# Searching crystals that contain arsenic for a target volume per atom

Which of 9 crystals that contain arsenic has a volume per atom of 23.2 Å³, within 0.6 Å³? We answer this one candidate at a time. Each calculation uses rev-vdW-DF2 in VASP. The table below lists the known mean atomic mass of each candidate.

| candidate | mean atomic mass (u) |
|---|---|
| Al3B3AsN5 (Cm) | 21.5 |
| Al2B4AsN5 (Amm2) | 20.2 |
| SbAsS2I2 (Pmc2_1) | 85.8 |
| AsS (wurtzite) | 53.5 |
| SbAsTeSe2 (P2/m) | 96.4 |
| AlInAsCl (R3m) | 63.0 |
| InB2As3 (Fmm2) | 60.2 |
| As5P (Aem2) | 67.6 |
| Ga8As3N5 (P3m1) | 53.3 |

Earlier results for crystals that contain arsenic show a pattern. Those with a higher mean atomic mass mostly have a larger volume per atom. This guides the choice.

The search begins with Al3B3AsN5. It gives 12.5 Å³. Too low. The next candidate needs a higher mean atomic mass. We take AlInAsCl, at 63.0 u. The result is 29.0 Å³. A linear estimate asks for a mean atomic mass of about 48.4 u. Of the remaining crystals, Ga8As3N5 is nearest, with 53.3 u. This gives 17.9 Å³. Draw a straight line through the last two points. It meets the target near a mean atomic mass of 57.9 u. InB2As3 is closest, at 60.2 u, and yields 21.2 Å³. The search ends without a match. The results so far and the search rule place the wanted crystal at a mean atomic mass between 60.2 u and 63.0 u. None of the untried candidates lies in that range. The closest result is that of InB2As3, at 21.2 Å³.